## Searching point defects in crystals that contain aluminium for a given maximum gap near the Fermi level

Candidates: 15 point defects in crystals that contain aluminium. Target maximum gap near the Fermi level: 3.66 eV, within 0.10 eV. Method: PBE in Quantum ESPRESSO, one candidate at a time. Each candidate has a change in volume per atom from earlier calculations. These are listed below.

| candidate | crystal structure | defect | change in volume (%) |
|---|---|---|---|
| Al2AsP | R3m | Ga-doped, cell of 32 atoms | 0.055 |
| ScAlGa2O6 | R3 | Hf-doped, cell of 40 atoms | 2.155 |
| Sc2AlInN4 | P2/m | Pb-doped, cell of 32 atoms | 1.732 |
| AlN | zinc blende | In-doped, cell of 54 atoms | 1.579 |
| AlGa5N6 | P31m | 16.7% C | 2.174 |
| AlF3 | ReO3 type | Mg-doped, cell of 32 atoms | 2.989 |
| Al4Sb3P | P-43m | Te-doped, cell of 32 atoms | 0.258 |
| AlGa2AsP2 | Imm2 | N-doped, cell of 30 atoms | -3.888 |
| AlCuS2 | I-42d | Zn-doped, cell of 32 atoms | 1.522 |
| ScAlGa2N4 | P3m1 | Hf-doped, cell of 32 atoms | 0.610 |
| ScAlN2 | C2/m | 11.1% Cd, +1% biaxial strain in the (11-20) plane | 1.655 |
| LiAlO2 | P4_12_12 | 12.5% Zn | 3.091 |
| AlIn3O6 | R3 | Hg-doped, cell of 40 atoms | 0.813 |
| AlGa4As4P | R3m | Sb-doped, cell of 30 atoms | 1.560 |
| GaAlN2 | Pm | 6.25% C | 0.705 |

For point defects in crystals that contain aluminium, change in volume per atom and maximum gap near the Fermi level tend to rise together. Earlier results show a larger change in volume per atom mostly paired with a larger maximum gap near the Fermi level. This steers the choice. The opening candidate, Zn-doped AlCuS2, yields 1.44 eV. The result falls short of the target. So the search moves to a larger change in volume per atom, picking LiAlO2 with 12.5% Zn (3.091 %). The result is 3.72 eV. This crystal meets the target of 3.66 eV. The search stops.